The target is a maximum zone-centre phonon frequency without LO shift of 308.3 cm⁻¹, with a tolerance of 20.0 cm⁻¹. We compute candidates from 9 crystals of space group P-43m one after the other, using GFN1-xTB in tblite 0.8.0. Before the search starts, we list the bulk modulus of each candidate from earlier calculations.

| candidate | bulk modulus (GPa) |
|---|---|
| Al4SbP3 | 73 |
| Si3SnC4 | 191 |
| Ge7C | 84 |
| NaAg3Cl4 | 30 |
| NaAg3I4 | 34 |
| TaSi3Ge4 | 78 |
| In4SbP3 | 62 |
| InB3N4 | 249 |
| Al3InP4 | 69 |

Among crystals of space group P-43m, a higher bulk modulus mostly goes with a higher maximum zone-centre phonon frequency without LO shift, according to earlier results. We use this to pick the next candidate. Candidate one is TaSi3Ge4, which yields 332.4 cm⁻¹. To lower the result, we pick Al3InP4, whose bulk modulus is lower at 69 GPa. The calculation gives 360.4 cm⁻¹. Against the rule of thumb, Al3InP4 takes us further from the target, so the bulk modulus alone does not decide. The search goes on. Since the result is too high, we go to a lower bulk modulus: In4SbP3, at 62 GPa, gives 325.5 cm⁻¹. The value meets the target of 308.3 cm⁻¹ within the tolerance, so this crystal is the one we want.